Finding a crystal with a chosen band gap among crystals that contain sulfur

The goal is a band gap of 0.411 eV, within 0.070 eV, found among 12 crystals that contain sulfur. The band gap of each candidate is calculated in turn with PBEsol in Quantum ESPRESSO.

Earlier calculations give the formation energy for each candidate:

| candidate | formation energy (eV/atom) |
|---|---|
| Na3SbS3 (R3c) | -0.8788 |
| MnCdS2 (R3m) | -0.5224 |
| NiS (NiAs type) | -0.3806 |
| NaS (P-62m) | -0.8465 |
| Zn5Hg2Te6S (R3m) | -0.3135 |
| Mg3Zn2S5 (Immm) | -1.1097 |
| Hg2SeS (P3m1) | -0.1778 |
| KY3TeSeS3 (P-6) | -1.3309 |
| GaAuS2 (R-3m) | -0.4081 |
| Cs2SI3Br3 (R3m) | -0.9518 |
| BaHg2Si2S7 (Pc) | -0.7288 |
| Cd2Hg3Se2S3 (R3m) | -0.3483 |

Earlier results for crystals that contain sulfur show that those with a higher formation energy mostly have a smaller band gap. We use this to choose the next candidate.

The first candidate is NiS. Its band gap comes out at 0.000 eV.

That is below the target. A crystal with a lower formation energy should help, so BaHg2Si2S7 (-0.7288 eV/atom) is next, giving 1.841 eV.

By a linear estimate, the target needs a formation energy of about -0.4583 eV/atom. Among the remaining crystals, GaAuS2 is closest at -0.4081 eV/atom. Its result is 0.548 eV.

The window for the formation energy is -0.4081 eV/atom to -0.3806 eV/atom, based on the results so far and the rule guiding the search. Checked against the untried candidates, it comes up empty. The nearest value we found was 0.548 eV, for GaAuS2. The search ends without a match.